At what biaxial strain in the (001) plane does the band gap of SrTiO3 (cubic perovskite) reach 3.964 eV, to within 0.006 eV? This is answered with a series of GLLB-SC calculations in GPAW. All structures were first relaxed with LDA and then used unchanged in the calculations. The workflow supports runs at the following settings only: -1.6, -0.8, 0, +0.8 and +1.6 %.

We start at 0 %, which gives 4.022 eV.

The value is above the target. With only one point, the direction is not yet known, so the next run is at +0.8 %, giving 3.966 eV. This lies within the tolerance, so the search ends.